# Biaxial strain in the (001) plane as a control of the volume per atom in SiSn3O8 (C2/m)

This section locates, by r2SCAN calculations in VASP 6.6.1, the biaxial strain in the (001) plane for which the volume per atom of SiSn3O8 (C2/m) equals 10.978 Å³ within 0.009 Å³. Calculations are available only at -1, -0.5, 0, +0.5 and +1 %.

A first run at 0 % returns 10.935 Å³. The value so far is too low. Since stretching a crystal usually gives it more volume, the next run used +1 %, which gave 11.029 Å³. A straight line through the last two runs reaches the target at about +0.46 %. The nearest available setting, +0.5 %, gives 10.982 Å³. The target of 10.978 Å³ is thus met within the tolerance, and the search stops here.